# Finding the biaxial strain in the (100) plane that brings Hf3CN2 (P2/m) to a chosen density

This search asks which biaxial strain in the (100) plane gives Hf3CN2 (P2/m) a density of 13.30 g/cm³, to within 0.03 g/cm³. Each step is a PET-OMAD-S calculation in UPET. Each candidate setting must come from this list: 0, +1, +2 and +3 %.

The search opens at 0 % with a result of 13.67 g/cm³.

The current value is too high. It is known that stretching a crystal usually lowers its density, so the search shifts to +1 % and finds 13.49 g/cm³.

A linear estimate from the last two results points to about +2.1 %. We run the closest setting, +2 %, and get 13.31 g/cm³.

That is within the tolerance, so the search stops here.

For reference, the table gathers all of these runs in the order they happened.

| strain (%) | density (g/cm³) |
|---|---|
| 0 | 13.67 |
| 1 | 13.49 |
| 2 | 13.31 |